To find a crystal with a surface energy of 2.67 J/m², within 0.08 J/m², candidates from a set of 13 films that contain tungsten are calculated one by one. The calculations use PET-OMat-S in UPET.

The table below lists the mean nearest-neighbour distance of each candidate, taken from earlier calculations.

```
candidate,crystal structure,film,mean nearest-neighbour distance (Å)
TiWSi4(110),F222,4.1 Å,2.507
WSi2(100),I4/mmm,8.1 Å,2.568
WO3(11-20),P6/mmm,8.6 Å,1.939
ZnWO4(001),P2/c,10.0 Å,1.880
MgWO4(001),P2/c,4.9 Å,1.834
TaW2N3(10-10),P-62m,17.3 Å,2.171
WMoC(010),P2_12_12,5.2 Å,2.057
Nb2W(001),I4/mmm,9.7 Å,2.758
W3Mo(010),Cmmm,4.5 Å,2.593
AlWCN(11-20),P3m1,9.4 Å,1.924
VWSi4(010),Cmmm,11.7 Å,2.526
TaW(100),Cmmm,14.4 Å,2.744
NbW2Mo2(010),Fmm2,9.0 Å,2.697
```

For films that contain tungsten, the mean nearest-neighbour distance and the surface energy have mostly risen together in earlier results. Those with a larger mean nearest-neighbour distance tend to have a higher surface energy, and this guides the choice.

1. VWSi4(010) is calculated first, with a result of 2.20 J/m².
2. The last result is too low, so a crystal with a larger mean nearest-neighbour distance is next: TaW(100), whose mean nearest-neighbour distance is 2.744 Å. It gives 3.29 J/m².
3. Drawing a straight line through the last two points gives a mean nearest-neighbour distance of roughly 2.620 Å for the target, and the nearest remaining candidate, W3Mo(010) (2.593 Å), yields 2.93 J/m².
4. Too high, so the next choice is WSi2(100), whose mean nearest-neighbour distance is smaller (2.568 Å). The result is 2.55 J/m².

This search did not find a matching crystal in four runs. Its results, read together with the search rule, place the wanted mean nearest-neighbour distance between 2.568 Å and 2.593 Å. No untried candidate has a mean nearest-neighbour distance within those bounds. The closest value obtained was 2.55 J/m², for WSi2(100).